Finding a crystal with a given effective electron mass among crystals that contain tantalum

Goal: an effective electron mass of 2.25 mₑ (tolerance 0.08 mₑ) among 16 crystals that contain tantalum. Method: LAK in VASP, one candidate per run. For each candidate, the band gap from earlier calculations is as follows.

| candidate | band gap (eV) |
|---|---|
| LuTaO4 (P2/c) | 4.789 |
| Cs2TaNbO6 (Fm-3m) | 2.032 |
| TaSn2BiO6 (R-3) | 2.274 |
| Ba2ScTaO6 (Pmm2) | 2.084 |
| Ba2TaAlO6 (Fm-3m) | 4.214 |
| BaTaSbO6 (F-43m) | 3.358 |
| TaRuP (half-Heusler) | 1.002 |
| TaPO5 (P4/nmm) | 4.528 |
| Na2TaNbO6 (Fm-3m) | 2.515 |
| TaPbSbO6 (F-43m) | 3.599 |
| TaNbP2O10 (P4mm) | 3.720 |
| Li2TaNbO6 (Fm-3m) | 2.554 |
| TaPb2BiO6 (R-3) | 2.426 |
| SrTaSbO6 (F-43m) | 3.826 |
| TaRuBi (half-Heusler) | 0.717 |
| TaPO5 (C2/c) | 4.278 |

For crystals that contain tantalum, earlier results show that a larger band gap mostly goes with a larger effective electron mass, and I choose the next candidate on that basis. Starting candidate: Na2TaNbO6, result 0.45 mₑ. Since the value falls short of the target, I took LuTaO4, whose band gap is larger at 4.789 eV. The result was 2.23 mₑ. This crystal is the one I was looking for.